Calculations with PBE in CP2K are used, one candidate at a time, to find which of 8 crystals that contain tin reaches a minimum direct gap of 1.5 eV, allowing 0.1 eV. Earlier calculations have already provided the formation energy of every candidate, summarised in the table that follows.

```
candidate   structure  formation energy (eV/atom)
SiSn3O8           R-3                     −1.5508
Ca2SnS4          Ama2                     −1.3330
ZnSnAsP            Cc                     −0.1902
Li2SnO3          C2/c                     −1.7670
Ca3Ti2SnO9         Cm                     −2.7313
Si3Sn2C5          R3m                      0.4091
Hf3SnO8          C2/m                     −3.0311
Al2SnO5          Pnma                     −2.2992
```

Within crystals that contain tin, previous results suggest that a higher formation energy usually comes with a smaller minimum direct gap, so the formation energy serves as a guide.

The search opens with Li2SnO3, for which the result is 2.5 eV. As the result is too high, the search moves to a higher formation energy and takes ZnSnAsP (−0.1902 eV/atom), which comes out at 0.2 eV. A straight line through the last two results puts the target at a formation energy of about −1.0814 eV/atom. Of the candidates left, Ca2SnS4 comes nearest, at −1.3330 eV/atom, and gives 2.4 eV. The search ends here without a match. Taken together, the results so far and the rule that guided the search place the formation energy of the wanted crystal between −1.3330 eV/atom and −0.1902 eV/atom, yet none of the untried candidates falls in that range. The closest value found was that of Ca2SnS4, at 2.4 eV.